At what pressure does the minimum direct gap of ZrSiO4 (R-3m) reach 4.061 eV, within 0.010 eV? Calculations with WC in SIESTA are used to answer this. The available runs are limited to the settings 0, 2, 4 and 6 GPa.

At 0 GPa, the starting point, the result is 4.249 eV.
At the extreme setting used first, the value was too high. This leaves only the settings on one side to be tried. The run at 4 GPa gives 4.059 eV.
The setting 4 GPa gives 4.059 eV, which meets the target. In all, two runs were needed.
By interpolation between runs, the setting for exactly 4.061 eV is roughly 3.96 GPa.